This study searches for the biaxial strain in the (100) plane that brings the mean nearest-neighbour distance of BPO4 (I-4) to 1.4847 Å, to within 0.0005 Å, using PBEsol calculations in Quantum ESPRESSO 7.5. Only the settings -1.5, 0, +1.5 and +3 % were available for the runs.

Starting from 0 %, the first result is 1.4791 Å.

At this point the result is too low. It is known that stretching a crystal usually moves its atoms apart. This points the search toward +1.5 %, where the value is 1.4818 Å.

According to a straight line through the previous two runs, the target lies at about +3.1 %. At +3 %, the setting closest to this, the calculation gives 1.4848 Å.

The value is close enough to the target, and the search ends after three runs.